Finding the biaxial strain in the (100) plane that gives CsRbSn2Br6 (P4/mmm) the minimum direct gap we want

Here we're looking for the biaxial strain in the (100) plane that gives CsRbSn2Br6 (P4/mmm) a minimum direct gap of 0.762 eV, within 0.007 eV. The calculations are done with PBE in VASP 6.6.1. The runs are limited to 0, +1, +2 and +3 %, with nothing in between.

First try: 0 %, which gives 0.662 eV.

Too low on the first try, and that was at the end of the range, so there is nothing further in that direction. We go to +1 %, which comes out at 0.712 eV.

From a straight line through the last two runs, the target should be around +2.0 %. We run at +2 %, the nearest available setting, and get 0.759 eV.

This result meets the target within the tolerance, and with three runs made, we're finished.